The task is to find the volume per atom at which CeO2 (fluorite) has a band gap of 3.82 eV. A deviation of 0.03 eV is allowed. Each run uses HSE06 in the unnamed plane-wave code. The runs are limited to 12.479, 12.886, 13.193 and 14.107 Å³.

At 13.193 Å³, the first run gives 3.59 eV. This value is too low. One run does not show which way to go. So we make a second run at 12.886 Å³. It gives 3.70 eV. A straight line through the last two runs reaches the target at about 12.55 Å³. The nearest available setting is 12.479 Å³. It gives 3.84 eV. The target of 3.82 eV is met at 12.479 Å³, with 3.84 eV. In total we made three runs.